Using VASP 6.6.1 at the r2SCAN level, we search for the thickness of a film with (001) faces that brings the mean nearest-neighbour distance of NbIrSi (Pnma) to 2.484 Å within 0.002 Å. Runs are available at 3.6, 7.3, 10.9 and 14.5 Å and at no intermediate values.

At 3.6 Å, the initial calculation yields 2.430 Å. With the first run at an extreme setting falling short of the target, the search continues only toward the remaining side. At 10.9 Å, the value is 2.478 Å. Further along, at 14.5 Å, the result is 2.484 Å. This value is within the tolerance, and the search stops here after three runs.